Among 11 crystals that contain indium, which one reaches a formation energy of −0.363 eV/atom within 0.050 eV/atom? The formation energy is calculated for a single candidate at a time, using PBEsol in VASP 6.6.1. The following table summarises what earlier calculations tell us about the mean nearest-neighbour distance of each candidate.

```
candidate      structure  mean nearest-neighbour distance (Å)
In5SbAs4              Cm                                2.653
In2CuGeO6          P-6m2                                1.949
In3Ir2             P-3m1                                2.717
Al4In2P5N             Cm                                2.252
In2Ni       antifluorite                                2.654
In4AgAu           P4/mmm                                2.834
AlGa6InO12            P1                                1.865
In5CuS8            F-43m                                2.457
GaInSbAs          Pmn2_1                                2.556
Ga4InBN6            P3m1                                1.861
GaInN2             P-4m2                                2.014
```

Earlier results for crystals that contain indium show that those with a larger mean nearest-neighbour distance mostly have a higher formation energy, and we use this to guide the choice.

Our first choice is In3Ir2. Its formation energy is −0.124 eV/atom. To bring the result down, we choose GaInSbAs, whose mean nearest-neighbour distance is smaller at 2.556 Å. The calculation gives −0.138 eV/atom. That is too high, so next comes a crystal with a smaller mean nearest-neighbour distance: Al4In2P5N, whose mean nearest-neighbour distance is 2.252 Å. It gives −0.397 eV/atom. This crystal meets the target of −0.363 eV/atom within the tolerance, which ends the search after three runs.